From 10 crystals that contain scandium, a crystal with a band gap of 2.875 eV, within 0.100 eV, was sought. Each candidate was calculated individually with rev-vdW-DF2 in CP2K. Prior to these calculations, the structures were relaxed with PBE.

The following table gives the mean atomic mass of each candidate, which was available beforehand.

| candidate | structure | mean atomic mass (u) |
|---|---|---|
| Li4Sc2TaNbS8 | C2/m | 41 |
| ScAl2GaN4 | Pm | 28 |
| ScNbC2 | R-3m | 40 |
| ScAlN2 | Pna2_1 | 25 |
| Sc2GaInCd2O8 | C2/m | 45 |
| ScAlGa2N4 | P-42m | 33 |
| ScN | rock salt | 29 |
| YSc4N5 | C2/m | 34 |
| ScAl2Ga4InN8 | I-4m2 | 38 |
| ScAl3Ga2B2N8 | Cm | 25 |

Earlier results for crystals that contain scandium had shown a tendency for those with a higher mean atomic mass to have a smaller band gap, and the search made use of this.

The first candidate was ScN, for which the band gap came out as 0.000 eV. The next candidate, ScAlN2, was chosen for its lower mean atomic mass of 25 u, because the previous value was too low. It gave 3.014 eV. Since the value exceeded the target, the next candidate had a higher mean atomic mass. This was ScAl2GaN4 (28 u), which gave 2.816 eV. This crystal was therefore the one sought, and the search ended.